Among 11 crystals that contain magnesium, which one has a band gap of 3.4 eV, to within 0.2 eV? Each candidate is calculated in turn with HSEsol, using the unnamed plane-wave code. Each crystal structure was first relaxed with PBE, and the calculations were then performed on the relaxed structures.

The table below lists the mean atomic mass of each candidate, which is already known.

| candidate | mean atomic mass (u) |
|---|---|
| Mg2ZnCdO4 (Cm) | 36.3 |
| Mg2PbSe2S (P-3m1) | 74.3 |
| Sr2MgMoO6 (Fm-3m) | 39.1 |
| MgO (wurtzite) | 20.2 |
| Sr2MgReO6 (Fm-3m) | 48.2 |
| Mg2GeSnO6 (R3) | 33.6 |
| MgZnSiGeO6 (R3) | 28.6 |
| MgPb2Te2Se (P-3m1) | 128.8 |
| MgSnO3 (R-3) | 38.2 |
| MgGaInO4 (R3m) | 39.0 |
| Mg2ZrTiS6 (R3) | 38.0 |

Previous work on crystals that contain magnesium shows that a higher mean atomic mass mostly comes with a smaller band gap, which gives us a sensible order in which to try the candidates. The first candidate is Sr2MgReO6, whose band gap comes out at 0.0 eV. Since the value is too low, we try MgO, whose mean atomic mass is lower at 20.2 u. The result is 4.9 eV. From a straight line through the two most recent results, we need a mean atomic mass of about 28.8 u. MgZnSiGeO6, with 28.6 u, is the closest of the remaining candidates and gives 5.2 eV. Contrary to the rule of thumb, MgZnSiGeO6 takes us further from the target. Clearly the mean atomic mass does not decide everything, but we carry on. To bring the value down, we pick a crystal with a higher mean atomic mass: Sr2MgMoO6, at 39.1 u. This gives 3.3 eV. This is the crystal we were looking for, so the search stops here.